# A chosen mean nearest-neighbour distance for CdSiSe2 (P-6m2), reached by varying the strain along [0001] under uniaxial stress

At which strain along [0001] under uniaxial stress does the mean nearest-neighbour distance of CdSiSe2 (P-6m2) reach 2.4887 Å, within 0.0006 Å? Calculations with LDA in CP2K should answer this. Calculations can be done at -3, -2, -1 and 0 % and at no other setting.

A first run at 0 % comes out at 2.5010 Å.
The value so far is too high. Since stretching a crystal usually moves its atoms apart, the next setting to try is -2 %. It gives 2.4918 Å.
Going by a straight line through the last two results, the target should be near -2.7 %. At -3 %, the nearest setting, we get 2.4891 Å.
Close enough to the target of 2.4887 Å. The search ends after three runs.